Screening crystals of space group P4/mmm that contain germanium by elastic constant C13

Which of 8 crystals of space group P4/mmm that contain germanium has an elastic constant C13 of 95 GPa, within 3 GPa? We calculate the elastic constant C13 for one candidate at a time, with PBEsol in the unnamed code.

Earlier calculations give the volume per atom of each candidate. The table lists them.

| candidate | volume per atom (Å³) |
|---|---|
| SiGePb6O2 | 23.895 |
| WMoSi2Ge2 | 14.074 |
| BaGe2PbO6 | 11.639 |
| HfRu2Ge | 15.004 |
| ZrGeN2 | 11.813 |
| Sr6GeSN2 | 25.829 |
| HfVGe2 | 17.524 |
| TiVGe2 | 15.977 |

We draw on earlier results for crystals of space group P4/mmm that contain germanium. In these, a larger volume per atom mostly means a lower elastic constant C13. That steers the choice.

The search begins with SiGePb6O2, at an elastic constant C13 of 37 GPa. We need a higher value, so we move to a smaller volume per atom. HfVGe2 has 17.524 Å³ and gives 33 GPa. The result for HfVGe2 moves away from the target. This goes against the rule of thumb. So the volume per atom is not all that counts. The search goes on. We need a higher value, so we move to a smaller volume per atom. BaGe2PbO6 has 11.639 Å³ and gives 115 GPa. A straight line through the two latest results points to a volume per atom near 13.074 Å³. The remaining candidate closest to this is WMoSi2Ge2 (14.074 Å³). The calculation yields 95 GPa. This crystal meets the target. No further calculation is needed.